The question is which of 14 crystals of space group R3m reaches a maximum zone-centre phonon frequency without LO shift of 582.22 cm⁻¹, with a tolerance of 20.00 cm⁻¹. PBEsol calculations in VASP test one candidate at a time.

The mean atomic mass of each candidate is already known:

| candidate | mean atomic mass (u) |
|---|---|
| SnPbTeS | 121.4 |
| GaInSbN | 80.1 |
| Si7Ge | 33.7 |
| YScN2 | 40.5 |
| InCdSbS | 95.3 |
| KBrO3 | 33.4 |
| Ga2In3P5 | 63.9 |
| HfVCN | 63.9 |
| Mg2AsCl | 39.7 |
| MgZnCd2O4 | 47.3 |
| LiNbO3 | 29.6 |
| Cd5TeS4 | 81.8 |
| Si7Sn | 39.4 |
| RuWN | 99.6 |

Among crystals of space group R3m, a higher mean atomic mass mostly goes with a lower maximum zone-centre phonon frequency without LO shift, according to earlier results. The choice of candidate follows this.

GaInSbN comes first. Its maximum zone-centre phonon frequency without LO shift is 535.31 cm⁻¹. The value falls short, so the next candidate has a lower mean atomic mass: Ga2In3P5 (63.9 u), giving 363.64 cm⁻¹. The result for Ga2In3P5 moved away from the target, against the rule of thumb, so mean atomic mass is not all that counts. The search goes on. Since the value is too low, KBrO3 follows, with its lower mean atomic mass of 33.4 u. The result is 770.11 cm⁻¹. A straight line through the last two results puts the target at a mean atomic mass of about 47.5 u. Of those left, MgZnCd2O4 comes nearest (47.3 u), and it gives 598.57 cm⁻¹. Its result matches the target of 582.22 cm⁻¹ within the tolerance, and the search stops after four runs.